## Finding the biaxial strain in the (001) plane that gives MnFe3Ni4 (P2/m) the strain normal to the plane we want

This example shows how to search for the biaxial strain in the (001) plane that brings the strain normal to the plane of MnFe3Ni4 (P2/m) to 0.43 %, within 0.06 %. Each run is a PBEsol calculation in VASP. You cannot pick any setting you like, though. A run can be carried out at -1.5, -0.75, +0.75 and +1.5 % only.

At +0.75 %, the first run comes out at -0.32 %. With the value currently too low, we can use the fact that a crystal that is stretched in a plane usually gets thinner across it. This points us to -0.75 %, which gives 0.29 %. The direction was right and the step too small, so we try -1.5 % next. It gives 0.60 %. Neither -1.5 % nor -0.75 % gives a result within the tolerance, even though the target of 0.43 % lies between them and they are adjacent settings. The closest result is 0.29 %, from -0.75 %. If we join the two results with a straight line, the target is reached at about -1.09 %.

To sum up, the following table gathers the runs described so far, listed in the order in which they were done.

| strain (%) | normal strain (%) |
|---|---|
| 0.75 | -0.32 |
| -0.75 | 0.29 |
| -1.5 | 0.60 |